Here I looked for the biaxial strain in the (110) plane that gives Ru2SiGe (P4/mmm) a volume per atom of 13.44 Å³, allowing a deviation of 0.02 Å³. All runs used MACE-MPA-0 in MACE. One thing to be aware of is that the setting cannot be varied freely. Runs are possible at -2, -1, 0, +1 and +2 % and at no other values.

Starting at -1 %, the value is 13.09 Å³. The current result is too low, and stretching a crystal usually gives it more volume. Putting those two together, the next setting to try was +1 %. It gave 13.33 Å³. A linear estimate from the last two runs suggests +1.9 %. I ran the nearest available setting, +2 %, and got 13.44 Å³. This result is within the tolerance, which ends the search.